Calculations with MACE-MPA-0 in MACE 0.3.16 are used to determine the strain along [1-100] under uniaxial stress at which V2InC (P6_3/mmc) reaches a density of 6.94 g/cm³, allowing a deviation of 0.01 g/cm³. Calculations are available only at -1.5, 0, +1.5 and +3 %, so the answer can be given only in terms of these settings.

A first calculation at 0 % gives a value of 7.05 g/cm³.

It is established that stretching a crystal usually lowers its density. As the value found up to this point is too high, the search continued at +3 %, where the calculation gave 6.95 g/cm³.

No further calculation is required, as this result already lies within the tolerance.